The ionisation energy of films with (11-20) faces that contain sulfur: a search for a target value

There are 10 films with (11-20) faces that contain sulfur to choose from. The aim is an ionisation energy of 4.549 eV, within 0.060 eV. Candidates are calculated one after the other with PBE in Quantum ESPRESSO.

We begin with known results. Earlier calculations provide the band gap of each candidate, as listed below.

```
candidate          crystal structure    film  band gap (eV)
KBiS2(11-20)                    R-3m   8.3 Å           2.07
Zn2SeS(11-20)                   P3m1   7.9 Å           2.33
Pb2TeS(11-20)                   R-3m   8.9 Å           1.23
MgZn4SeS4(11-20)                 R3m   5.9 Å           2.60
CaBe2CS(11-20)                  P3m1   6.9 Å           1.95
GaCuS2(11-20)                   P3m1   3.8 Å           1.84
SnPbTeS(11-20)                   R3m   8.8 Å           0.97
MgZn3Te2S2(11-20)               P3m1  10.4 Å           1.72
Zn5Se4S(11-20)                   R3m   4.0 Å           2.48
KScTeS(11-20)                    R3m   4.1 Å           2.14
```

Among films with (11-20) faces that contain sulfur, a larger band gap mostly goes with a higher ionisation energy. We use this to guide the search. The starting candidate is CaBe2CS(11-20). The value obtained is 3.499 eV. This is too low. The next candidate should have a larger band gap. We take MgZn4SeS4(11-20), with a band gap of 2.60 eV. It gives 6.135 eV. On a linear estimate, the target corresponds to a band gap of about 2.21 eV. The nearest remaining candidate is KScTeS(11-20), with a band gap of 2.14 eV. It yields 5.029 eV. The value is too high. A smaller band gap is called for, so KBiS2(11-20) comes next (2.07 eV). The result is 4.500 eV. The result matches the target of 4.549 eV. This crystal is the one sought.